At which pressure does the volume per atom of CdPbAs2 (P-4m2) reach 28.86 Å³, within 0.20 Å³? Calculations with PBE in SIESTA answer this. Settings other than 0, 2, 4 and 8 GPa are not available.

Starting at 0 GPa gives 31.15 Å³. So far the value is too high, and pressure lowers the volume per atom. This points to 4 GPa, which gives 28.88 Å³. The target 28.86 Å³ is met within the tolerance, which ends the search after two runs.